## Screening crystals of space group P3m1 for a given value of effective electron mass

Among 14 crystals of space group P3m1, the aim is to find a crystal with an effective electron mass of 0.05 mₑ, within 0.01 mₑ. The calculations use GLLB-SC in GPAW 26.7.0 and treat one candidate at a time. Before these calculations, the structures were relaxed with PBEsol.

Earlier calculations give the following minimum direct gap for each of the candidates.

| candidate | minimum direct gap (eV) |
|---|---|
| ZnCd2SeS2 | 1.65 |
| Cd2PI | 0.79 |
| Mg2Cd4SeS5 | 2.20 |
| MgHgS2 | 1.87 |
| Mg2HgS3 | 2.38 |
| HgPbSeS | 1.36 |
| ZnCdSe2 | 1.61 |
| Zn3BeS4 | 4.33 |
| Zn2HgTe3 | 0.75 |
| Mg3SbP | 1.98 |
| MgZnHgS3 | 2.12 |
| Be2HgS3 | 2.24 |
| B3SbAsP | 1.80 |
| Al2GaAsP2 | 2.68 |

For crystals of space group P3m1, earlier results indicate that the minimum direct gap and the effective electron mass tend to rise together: a larger minimum direct gap mostly means a larger effective electron mass. The choice of candidates follows this.

The search starts with ZnCdSe2, which gives an effective electron mass of 0.11 mₑ. The result lies above the target. The next candidate therefore has a smaller minimum direct gap: Cd2PI, at 0.79 eV, which gives 0.14 mₑ. The result for Cd2PI moved away from the target, against the rule of thumb, so the minimum direct gap is not all that counts. The search continues. With the value too high, a candidate with a smaller minimum direct gap follows. Zn2HgTe3, whose minimum direct gap is 0.75 eV, gives 0.05 mₑ. With this, the search has found the crystal it was looking for after three runs.